The exercise asked which of 11 crystals that contain niobium had a formation energy of −1.21 eV/atom, within 0.10 eV/atom. The formation energy was calculated with r2SCAN in VASP 6.6.1, one candidate at a time. From earlier calculations, the mean nearest-neighbour distance was available for all candidates, as shown here.

| candidate | structure | mean nearest-neighbour distance (Å) |
|---|---|---|
| HfTiNb2Si8 | P2 | 2.56 |
| NbAl10Mo | R-3 | 2.71 |
| Nb4AlC3 | P6_3/mmc | 2.28 |
| Nb2MoN3 | P4/mmm | 2.15 |
| Ba4Nb2O9 | P-3m1 | 2.17 |
| YMg2NbO6 | Cc | 1.96 |
| TaNb4N5 | C2/m | 2.17 |
| Sr2ScNbO6 | P4/mmm | 2.14 |
| Ti3Nb2Ru5 | P2/m | 2.67 |
| HfNbO4 | P-42_1m | 2.04 |
| Ta3Nb3CN5 | Pm | 2.09 |

The choice was guided by earlier results for crystals that contain niobium: among them, a larger mean nearest-neighbour distance mostly came with a higher formation energy. The search started with NbAl10Mo. Its formation energy was −0.27 eV/atom. The last value exceeded the target, so HfTiNb2Si8, with its smaller mean nearest-neighbour distance of 2.56 Å, was calculated next, giving −0.50 eV/atom. From the last two results, a linear estimate gave a mean nearest-neighbour distance of about 2.10 Å. Of those not yet calculated, Ta3Nb3CN5 was nearest at 2.09 Å. It gave −1.23 eV/atom. This crystal fell within the tolerance, so the search was complete after three runs.